The goal is the strain along [111] under uniaxial stress at which ZnS (zinc blende) has a volume per atom of 20.21 Å³, to within 0.01 Å³. Each run uses MACE-MPA-0 in MACE. Only -0.75, 0, +0.75 and +1.5 % are open to calculation.

Start at +0.75 %. This gives 20.29 Å³.

The result is too high, and stretching a crystal usually gives it more volume. So 0 % is the next setting. It yields 20.21 Å³. That is within the tolerance, so no further run is needed. Total: two runs.